This section describes a search among 11 crystals that contain lead for a formation energy of -0.65 eV/atom, within a tolerance of 0.10 eV/atom. Each candidate was calculated in turn with r2SCAN+rVV10 as implemented in the unnamed plane-wave code.

Earlier calculations give the volume per atom of every candidate. These values are collected in the table below.

| candidate | structure | volume per atom (Å³) |
|---|---|---|
| HfPbO3 | cubic perovskite | 13.990 |
| CdPbO2 | P4mm | 17.534 |
| BaPbO2 | R-3m | 23.662 |
| GePbCO | P3m1 | 16.282 |
| HfTiPb2O6 | P4/mmm | 13.022 |
| SnPbO3 | cubic perovskite | 13.416 |
| YPbPI2 | P-6m2 | 42.912 |
| SrPbO3 | cubic perovskite | 14.991 |
| HgPbTe2 | P3m1 | 40.126 |
| PbO | P6_3mc | 20.923 |
| NbPb2BiO6 | Amm2 | 16.517 |

The choice is guided by earlier results for crystals that contain lead: those with a larger volume per atom mostly also have a higher formation energy. We started with SrPbO3, which gives -1.88 eV/atom. Too low a value calls for a larger volume per atom. The next candidate is BaPbO2, at 23.662 Å³, and it gives -1.62 eV/atom. The result falls short of the target, which points to a crystal with a larger volume per atom. For HgPbTe2, with 40.126 Å³, the value is -0.16 eV/atom. The search did not yield a suitable crystal for the target of -0.65 eV/atom. Based on the values obtained and the rule used to choose candidates, such a crystal should have a volume per atom between 23.662 Å³ and 40.126 Å³. There is no untried candidate in this range. The nearest value was that of HgPbTe2, -0.16 eV/atom.